Biaxial strain in the (001) plane as a control parameter for the mean nearest-neighbour distance of VRu (CsCl type)

Calculations with LDA in GPAW 26.7.0 are used to find the biaxial strain in the (001) plane at which the mean nearest-neighbour distance of VRu (CsCl type) is 2.5655 Å, within 0.0009 Å. The set of settings at which runs are possible is limited to -2, -1, 0, +1 and +2 %.

The initial run is made at -2 % and yields 2.5478 Å. The current value is too low. It is known that stretching a crystal usually moves its atoms apart. The search therefore moves to -1 %, which yields 2.5479 Å.

Since the last step moved towards the target without reaching it, the setting is advanced further, to 0 %, where the value is 2.5527 Å. A linear estimate from the last two runs gives about +2.7 %. Since +2 % is the nearest available setting, it is used next, yielding 2.5657 Å. Since this is within the tolerance, the search terminates here, having required four runs.